The minimum direct gap of Mg2SeS (P3m1) should come to 2.87 eV, within 0.04 eV. I search over the pressure, with BLYP in SIESTA. My choice is limited to 0, 2, 4 and 6 GPa.

I start at 2 GPa. It gives 2.98 eV.

The value is too high, and one run gives no direction. Second run at 4 GPa: 3.15 eV.

A linear estimate gives about 0.7 GPa. I take 0 GPa, the nearest setting, and get 2.79 eV.

The results for 0 GPa and 2 GPa lie on either side of 2.87 eV, and these two settings are neighbours. Both are outside the tolerance, so the search stops here. 0 GPa comes closest, with 2.79 eV. A linear estimate gives 0.8 GPa for the target.

For reference, I list the runs above in chronological order.

```
pressure (GPa)  minimum direct gap (eV)
2                                  2.98
4                                  3.15
0                                  2.79
```